The density of Ni3IrSi2Ge2 (Pm) depends on the biaxial strain in the (100) plane. We look for the setting that gives 8.49 g/cm³, within 0.02 g/cm³. Each run uses PBE in SIESTA. We can run the calculation only at 0, +1.5, +3 and +4.5 %.

The search starts at +3 %, with a result of 8.35 g/cm³.
Our current result is too low. Because stretching a crystal usually lowers its density, we choose 0 % next. That run gives 8.61 g/cm³.
The last two runs give a linear estimate of about +1.4 %. We choose +1.5 %, the closest setting, and find 8.49 g/cm³.
We are within the tolerance now, and the search stops after three runs.

For reference, the table collects all runs in order.

| strain (%) | density (g/cm³) |
|---|---|
| 3 | 8.35 |
| 0 | 8.61 |
| 1.5 | 8.49 |